Which of these 9 crystals that contain aluminium reaches an elastic constant C12 of 57.23 GPa, to within 1.00 GPa? To find out, we run optPBE-vdW calculations in VASP 6.6.1, one crystal after another. Each candidate's mean nearest-neighbour distance is known from previous calculations and is listed below.

```
candidate           mean nearest-neighbour distance (Å)
ZnAlSeN (R3m)                                    2.1179
MnAl2 (P4/mmm)                                   2.5122
NaZn2AlTe4 (I-42m)                               2.7115
ZnAlSbSe (R3m)                                   2.5477
Mn2Al (I4/mmm)                                   2.4228
AlAuTe2 (I-42d)                                  2.7027
ZnAlPSe (R3m)                                    2.3987
Zn2AlAuTe4 (I-42m)                               2.6871
NaAlTe2 (I-42d)                                  2.7677
```

In earlier results for crystals that contain aluminium, the elastic constant C12 was mostly lower where the mean nearest-neighbour distance was larger. We use that to pick the next candidate.

To begin, we calculate Zn2AlAuTe4 and obtain 35.83 GPa. Since we fell short, the next choice is MnAl2, with a smaller mean nearest-neighbour distance of 2.5122 Å. Its result is 3.03 GPa. This did not go as the rule of thumb suggested: MnAl2 took us further from the target, so there is more to it than the mean nearest-neighbour distance. We need to go up, so we try ZnAlSeN, whose mean nearest-neighbour distance of 2.1179 Å is smaller. The calculation gives 57.15 GPa. The result lies within the tolerance, which makes this crystal the answer.